**Looking among crystals that contain zinc for one with a given band gap**

The aim is to find, among 14 crystals that contain zinc, a crystal whose band gap is 1.978 eV to within 0.100 eV. Each candidate is calculated in turn with PBEsol+D3 using GPAW 26.7.0. The crystal structures were relaxed beforehand with r2SCAN. The mean atomic mass is already known for every candidate and is listed below.

```
candidate,structure,mean atomic mass (u)
Mg2ZnO3,P-3m1,27.00
MgZn3Te4,P-43m,91.36
ZnTe,zinc blende,96.49
ZnO,wurtzite,40.69
ZnCd2Hg3Te6,P3m1,138.13
ZnS,zinc blende,48.72
Mg3ZnSi2O8,R-3m,23.03
ZnGeO3,R3c,37.20
MgZnO2,P3m1,30.42
ZnSe,zinc blende,72.18
ZnCdHgSe3,P3m1,102.55
Zn2PHS5,P-1,35.89
MgZnIn2Si2N6,P1,38.29
CaZn5O6,P3m1,38.58
```

Since earlier results for crystals that contain zinc show that a higher mean atomic mass mostly comes with a smaller band gap, that relation is used to decide which candidate to try. Starting with ZnCd2Hg3Te6, the calculation gives 0.000 eV. As the result lies below the target, the search continues with ZnSe, where the mean atomic mass is lower at 72.18 u, and obtains 1.180 eV. Drawing a straight line through the two most recent results suggests a mean atomic mass near 27.58 u, so the next candidate is Mg2ZnO3, with 27.00 u, which yields 3.103 eV. From a straight line through the last two points, the target should lie at a mean atomic mass of around 53.43 u. ZnS, at 48.72 u, is the closest of those left and gives 2.007 eV. This is the crystal we were looking for, so the search stops here.